## Which biaxial strain in the (0001) plane brings Ba2TaBiO6 (R-3) to the wanted strain normal to the plane?

We calculate the strain normal to the plane of Ba2TaBiO6 (R-3) with PBE in GPAW 26.7.0 at several values of the biaxial strain in the (0001) plane, and stop when it reaches −1.707 % within 0.200 %. At present the workflow accepts just the settings -2, -1, +1 and +2 %.

Our first run uses −2 % and returns 2.250 %. The result so far is too high. Since a crystal that is stretched in a plane usually gets thinner across it, the search moves to +1 %, which gives −0.906 %. A linear estimate from the last two runs puts the target near +1.8 %. We run the nearest available setting, +2 %, and get −1.710 %. The value is close enough to −1.707 %, so no further runs follow.